**Choice of pressure for a target density in W2MoO9 (P4/mmm)**

The task in this entry is to find the pressure at which the density of W2MoO9 (P4/mmm) comes to 6.022 g/cm³, with a tolerance of 0.010 g/cm³. I use PET-OMat-S in UPET 0.3.1. For this question I am restricted to runs at 0, 2, 4 and 8 GPa.

Beginning with 8 GPa, I get 6.131 g/cm³. Because pressure raises the density, a value that is too high tells me which side to search. I choose 2 GPa and obtain 5.974 g/cm³. A straight line through the last two runs reaches the target at about 3.8 GPa. The nearest setting available is 4 GPa, which gives 6.028 g/cm³. This is within the tolerance, so I stop here.

The table below gathers every run from this entry, in the order I carried them out.

```
pressure (GPa)  density (g/cm³)
8                         6.131
2                         5.974
4                         6.028
```